Among 14 crystals that contain iridium, one with a density of 9.059 g/cm³ within 0.500 g/cm³ is searched for. Each candidate is calculated in turn with PBEsol using the unnamed plane-wave code.

The candidates are listed with their known mean atomic mass.

| candidate | mean atomic mass (u) |
|---|---|
| IrW (P4/mmm) | 188 |
| Ir2CS (P6_3/mmc) | 107 |
| RhIrW6 (Pm-3) | 175 |
| TiAl2Ir (I-4m2) | 74 |
| FeNi3PtIr3 (P-4m2) | 125 |
| CeYIr6B4 (P6/mmm) | 119 |
| Co3Ir2Si10 (C2/m) | 56 |
| PdIr3Si2Ge2 (Pm) | 111 |
| Zr3Hf4IrSi8 (Pm) | 88 |
| Al3NiPtIr (P4mm) | 88 |
| RhIr3 (P-6m2) | 170 |
| ZrHf4Ti2IrSi8 (Pm) | 82 |
| BaSrIrO4 (I4mm) | 69 |
| CoPd2IrGe2 (P4/nmm) | 102 |

For crystals that contain iridium, earlier calculations indicate that the density is mostly higher where the mean atomic mass is higher. Candidates are selected with this in mind.

Al3NiPtIr is calculated first, giving 11.090 g/cm³.

This is too high, so a crystal with a lower mean atomic mass is taken next: BaSrIrO4, with 69 u. It gives 8.019 g/cm³.

The linear estimate based on the last two results is a mean atomic mass of 75 u. TiAl2Ir, with 74 u, is the closest candidate left, and 8.401 g/cm³ is obtained.

Too low. A higher mean atomic mass is chosen next, that of ZrHf4Ti2IrSi8 (82 u), which yields 8.667 g/cm³.

This crystal is therefore the one that was sought, and the search ends.